Strain along [0001] under uniaxial stress as a means of setting the minimum direct gap of Li2HfWO6 (R3)

The aim is to identify the strain along [0001] under uniaxial stress for which Li2HfWO6 (R3) exhibits a minimum direct gap of 3.487 eV within 0.005 eV. The calculations employ r2SCAN as implemented in VASP. All calculations were performed on structures previously relaxed at the PBE level. In the present work, only the settings -4.5, -3, -1.5 and 0 % were accessible to calculation.

The search starts at 0 % and returns 3.397 eV. A result that is too low at the outermost setting leaves only one direction open. The subsequent run therefore used −1.5 %, for which the value was 3.442 eV. A linear estimate based on the last two runs places the target near −3.0 %. The closest available setting is −3 %, which yields 3.487 eV. This value lies within the tolerance, and the search therefore ends after three runs.